**Finding the biaxial strain in the (10-10) plane that gives HfTaC2 (R-3m) a chosen volume per atom**

Using rev-vdW-DF2 in CP2K, I searched for the biaxial strain in the (10-10) plane at which HfTaC2 (R-3m) has a volume per atom of 11.24 Å³, with a tolerance of 0.02 Å³. Because the available runs cover just -3, -2, -1 and 0 %, the question can only be answered to the resolution of these settings.

Starting at -3 % gives a value of 11.08 Å³.

It is known that stretching a crystal usually gives it more volume. As the result up to this point was too low, this pointed towards -1 %, which gave 11.41 Å³.

A linear estimate based on the last two runs gives about -2.0 %. The nearest available setting is -2 %, and there the result is 11.24 Å³.

This is within the tolerance, so the search ended here.